## Finding the share of As replaced by P that gives ZnGeAs2 (I-42d) a chosen volume per atom

The question here is at which share of As replaced by P the volume per atom of ZnGeAs2 (I-42d) reaches 22.636 Å³, within 0.100 Å³. We answer it with PBE calculations in GPAW. The available settings are limited to 0, 25, 50, 75 and 100 %.

Starting at 50 %, the result is 21.955 Å³. That is too low, and a single run doesn't tell us which way to go, so a second run is made at 75 %. It gives 21.237 Å³. A linear estimate from the last two runs points to about 26 %. The nearest setting we can use is 25 %, and it gives 22.696 Å³. This run hits the target. At 25 % the value is 22.696 Å³, and we needed three runs to get there.